### LiMg7 (P-6m2): the volume per atom as a function of the biaxial strain in the (0001) plane

For LiMg7 (P-6m2), the volume per atom is to be brought to 21.612 Å³, within 0.020 Å³, by varying the biaxial strain in the (0001) plane. Calculations with PBEsol in GPAW supply the values. The accessible settings are limited to -1.5, -1, -0.5 and 0 %.

The first run, at -1.5 %, gives 21.452 Å³. The value so far is too low. Since stretching a crystal usually gives it more volume, the next setting is -0.5 %. It gives 21.770 Å³. By a linear estimate from the two most recent runs, the target lies at about -1.00 %. At -1 %, the nearest available setting, the result is 21.609 Å³. The search ends here, after three runs. The result is within the tolerance.